The task is to determine the biaxial strain in the (001) plane that brings the mean nearest-neighbour distance of TaNbV2N4 (Pmm2) to 2.1525 Å, allowing a deviation of 0.0010 Å. Each run is a PET-OMat-S calculation in UPET 0.3.1. Consider only 0, +1, +2 and +3 %, since runs at any other setting are not possible here.

A first calculation at 0 % gives 2.1410 Å. The current result is too low. It is known that stretching a crystal usually moves its atoms apart. The search therefore moves to +2 %, which gives 2.1625 Å. Drawing a straight line through the last two results puts the target near +1.1 %. The closest setting available is +1 %. It gives 2.1527 Å. The tolerance is satisfied, and the search is complete.

All runs are tabulated below in the order performed.

\begin{tabular}{lr}
\hline
strain (\%) & mean nearest-neighbour distance (Å) \\
\hline
0 & 2.1410 \\
2 & 2.1625 \\
1 & 2.1527 \\
\hline
\end{tabular}